### Searching crystals of space group P6_3/mmc for a given maximum zone-centre phonon frequency without LO shift

The search covers 9 crystals of space group P6_3/mmc, looking for a maximum zone-centre phonon frequency without LO shift of 210.7 cm⁻¹ give or take 20.0 cm⁻¹. Each candidate is calculated in turn, with PBEsol in VASP. Values of mean nearest-neighbour distance for the candidates come from earlier calculations and are given below.

| candidate | mean nearest-neighbour distance (Å) |
|---|---|
| AuSiB | 2.268 |
| NaBeP | 2.423 |
| V2SnC | 2.236 |
| TaN | 2.210 |
| Zr2RuB | 2.475 |
| CsNa2 | 4.048 |
| NaNbO2 | 2.184 |
| Al5C3N | 1.955 |
| HfP | 2.566 |

For crystals of space group P6_3/mmc, earlier results link a larger mean nearest-neighbour distance with a lower maximum zone-centre phonon frequency without LO shift in most cases. That trend steers the choice of candidate. The search starts with NaBeP, whose maximum zone-centre phonon frequency without LO shift comes out at 655.7 cm⁻¹. Too high. The next candidate should have a larger mean nearest-neighbour distance, so CsNa2 (4.048 Å) is tried. It gives 115.5 cm⁻¹. Too low. The next candidate should have a smaller mean nearest-neighbour distance, so HfP (2.566 Å) is tried. It gives 393.3 cm⁻¹. The search stops here without a result. The target was 210.7 cm⁻¹. Going by the rule and the values gathered, the mean nearest-neighbour distance should lie between 2.566 Å and 4.048 Å, yet no candidate still to be tried falls within those bounds. CsNa2 came closest, at 115.5 cm⁻¹.